A screen of crystals that contain aluminium by maximum zone-centre phonon frequency without LO shift

The goal was to find, among 12 crystals that contain aluminium, a crystal with a maximum zone-centre phonon frequency without LO shift of 718.1 cm⁻¹, give or take 30.0 cm⁻¹. Candidates were calculated one by one with PBE in VASP 6.6.1. The volume per atom of the candidates had been calculated before, and the values appear in the table below.

| candidate | structure | volume per atom (Å³) |
|---|---|---|
| LiAlO2 | Cmmm | 10.7 |
| InAlSb2 | R3m | 33.2 |
| LuAlAu | half-Heusler | 23.1 |
| AlGa3 | I4/mmm | 18.2 |
| AlInAsP | R3m | 24.9 |
| Sc2AlInN4 | C2/m | 11.2 |
| Al2BP2N | P3m1 | 14.4 |
| NbAlB4 | Pmmm | 8.9 |
| AlGa3Bi2P2 | Amm2 | 26.5 |
| YAlSi2O7 | C2 | 11.2 |
| Sc2Al3In3N8 | Cmm2 | 13.5 |
| ScAl3N4 | P-43m | 11.6 |

Earlier results for crystals that contain aluminium showed that those with a larger volume per atom mostly had a lower maximum zone-centre phonon frequency without LO shift, and this guided the choice.

The calculation for LuAlAu, the first candidate, gave 193.5 cm⁻¹. The value was too low, pointing to a smaller volume per atom. The next candidate, NbAlB4 with 8.9 Å³, gave 949.1 cm⁻¹. Fitting a straight line to the two latest results gave a volume per atom of about 13.2 Å³. The nearest remaining candidate, Sc2Al3In3N8 with 13.5 Å³, yielded 674.8 cm⁻¹. A straight line through the last two results put the target at a volume per atom of about 12.8 Å³. Of the remaining candidates, ScAl3N4 came nearest, with 11.6 Å³, and it gave 698.6 cm⁻¹. ScAl3N4 met the target with 698.6 cm⁻¹, after four runs.